## Share of Nb replaced by Ta and the lattice parameter c of NbP (I4_1md)

The share of Nb replaced by Ta required for NbP (I4_1md) to have a lattice parameter c of 11.2918 Å, within a tolerance of 0.0002 Å, is found through a series of PBEsol calculations in VASP 6.6.1. Runs can be carried out at 0, 25, 50, 75 and 100 %, and at no other setting.

The first run, at 25 %, gives 11.2763 Å. This value is too low, and a single run does not show which direction to take, so a second run is made at 0 %. It gives 11.2646 Å. A linear estimate from the last two results places the target near 58 %. The closest setting available, 50 %, yields 11.2856 Å.

The last two runs, joined by a straight line, point to roughly 65 %. At 75 %, the closest setting that can be used, the result is 11.2912 Å. The direction was correct but the change too small. A run further on, at 100 %, yields 11.2922 Å. No available setting meets the target within the tolerance. The target of 11.2918 Å lies between the results for the neighbouring settings 75 % and 100 %, but neither result is close enough. The nearest is 100 %, with 11.2922 Å, and a linear interpolation between the two reaches the target at about 90 %.

The runs described above are listed below in the order in which they were performed.

| share replaced (%) | c (Å) |
|---|---|
| 25 | 11.2763 |
| 0 | 11.2646 |
| 50 | 11.2856 |
| 75 | 11.2912 |
| 100 | 11.2922 |